## Searching crystals of three elements for a wanted maximum zone-centre phonon frequency without LO shift

Using PET-OMat-S in UPET, the maximum zone-centre phonon frequency without LO shift was calculated for one candidate at a time, to find which of 12 crystals of three elements reaches 593.57 cm⁻¹, within 10.00 cm⁻¹.

The mean nearest-neighbour distance of each candidate is known from earlier calculations and listed below.

| candidate | structure | mean nearest-neighbour distance (Å) |
|---|---|---|
| Li5InP | P4/mmm | 2.6073 |
| Zr2HfC | P6_3/mmc | 2.5424 |
| AlGa7P8 | P-4m2 | 2.3834 |
| GaFe2Co | F-43m | 2.4683 |
| ZnSnS2 | Pmmm | 2.6310 |
| Ta2Ni5Pd5 | Pmmm | 2.6395 |
| Fe2CoAg | Pmmm | 2.4807 |
| TaCrN2 | P4/mmm | 2.1288 |
| Sc4Al3N7 | Cm | 2.0873 |
| LuOF | R-3m | 2.2708 |
| PdMoSi2 | P2_1 | 2.4860 |
| NiPdGe | Pmn2_1 | 2.4429 |

For crystals of three elements, previous calculations suggest a simple rule: where the mean nearest-neighbour distance is larger, the maximum zone-centre phonon frequency without LO shift is mostly lower. The next candidate is picked accordingly.

1. A first calculation for GaFe2Co yields a maximum zone-centre phonon frequency without LO shift of 262.89 cm⁻¹.
2. Too low, so we looked for a smaller mean nearest-neighbour distance. The choice is Sc4Al3N7, whose mean nearest-neighbour distance is 2.0873 Å, and the result is 692.56 cm⁻¹.
3. A linear estimate from the last two results points to a mean nearest-neighbour distance near 2.1751 Å. The closest remaining candidate is TaCrN2, at 2.1288 Å, which yields 490.62 cm⁻¹.

No match found. The guiding rule and the data gathered point to a mean nearest-neighbour distance from 2.0873 Å to 2.1288 Å, and none of the remaining candidates has one in that interval. Closest so far: Sc4Al3N7, with 692.56 cm⁻¹.